Among 8 crystals of space group R-3m that contain oxygen, we seek one with an elastic constant C13 of 73.69 GPa (within 1.00 GPa). Candidates are calculated singly, with LDA in VASP, until one meets this.

The table below lists the mean nearest-neighbour distance of each candidate, taken from earlier calculations.

```json
[
  {"candidate": "LaCuO2", "mean nearest-neighbour distance (Å)": 1.933},
  {"candidate": "AlGaAu2O4", "mean nearest-neighbour distance (Å)": 1.976},
  {"candidate": "SrCaO2", "mean nearest-neighbour distance (Å)": 2.427},
  {"candidate": "Ca2Pt3O8", "mean nearest-neighbour distance (Å)": 2.051},
  {"candidate": "NaCoO2", "mean nearest-neighbour distance (Å)": 1.998},
  {"candidate": "AlCuO2", "mean nearest-neighbour distance (Å)": 1.849},
  {"candidate": "NaRhO2", "mean nearest-neighbour distance (Å)": 2.114},
  {"candidate": "RbKSn2O3", "mean nearest-neighbour distance (Å)": 2.293}
]
```

For crystals of space group R-3m that contain oxygen, previous results indicate that the elastic constant C13 is mostly lower where the mean nearest-neighbour distance is larger. The search makes use of this when choosing the next crystal.

The search begins with Ca2Pt3O8, for which the calculation gives 94.28 GPa. That is too high, so the next candidate is a crystal with a larger mean nearest-neighbour distance: NaRhO2, whose mean nearest-neighbour distance is 2.114 Å. It gives 85.33 GPa. The result is above the target. We therefore move to a larger mean nearest-neighbour distance and take RbKSn2O3 (2.293 Å), which gives 7.21 GPa. The search ends here without a match. Judging by the results so far and the rule that guided the search, the crystal sought should have a mean nearest-neighbour distance between 2.114 Å and 2.293 Å, yet none of the candidates still untried falls in that range. The closest result was that of NaRhO2, at 85.33 GPa.